The aim is to identify which of 10 films with (001) faces has a surface energy of 1.4 J/m², to within 0.1 J/m². The surface energy is calculated with rigid-ion Morse in LAMMPS, one candidate at a time.

Earlier calculations provide the mean nearest-neighbour distance for every candidate. These values are collected below.

\begin{tabular}{lrrr}
\hline
candidate & crystal structure & film & mean nearest-neighbour distance (Å) \\
\hline
Ba2MnO3(001) & C2/c & 12.7 Å & 2.26 \\
Li2O(001) & Pnma & 11.7 Å & 1.96 \\
BaO(001) & rock salt & 13.7 Å & 2.75 \\
TiGeO4(001) & P-42\_1m & 11.8 Å & 1.85 \\
CaO(001) & rock salt & 11.9 Å & 2.39 \\
NiO(001) & rock salt & 12.6 Å & 2.09 \\
SrO(001) & rock salt & 7.7 Å & 2.57 \\
TiO2(001) & I4\_1/amd & 12.1 Å & 1.92 \\
ScAlO3(001) & Pnma & 4.9 Å & 1.89 \\
Al2O3(001) & C2/m & 10.9 Å & 1.71 \\
\hline
\end{tabular}

The choice of candidates draws on earlier results for films with (001) faces, which indicate that a larger mean nearest-neighbour distance mostly goes together with a lower surface energy. The first candidate is Ba2MnO3(001), with a surface energy of 0.9 J/m². This value is too low, so a crystal with a smaller mean nearest-neighbour distance is considered next: Li2O(001), whose mean nearest-neighbour distance is 1.96 Å. It gives 0.8 J/m². Against the expected tendency, Li2O(001) takes the value further from the target. Evidently, the mean nearest-neighbour distance does not determine the outcome on its own. Since the result falls short of the target, the next candidate is chosen with a smaller mean nearest-neighbour distance. This is Al2O3(001), with a mean nearest-neighbour distance of 1.71 Å, and its calculation yields 2.4 J/m². Drawing a straight line through the two most recent results, the target corresponds to a mean nearest-neighbour distance of roughly 1.87 Å. Among the candidates left, ScAlO3(001), with 1.89 Å, lies closest, and its calculation gives 2.1 J/m². Since the result exceeds the target, the next candidate is chosen with a larger mean nearest-neighbour distance. This is TiO2(001), with a mean nearest-neighbour distance of 1.92 Å, and its calculation yields 1.3 J/m². With this result, the crystal sought has been found, the target of 1.4 J/m² having been met after five runs.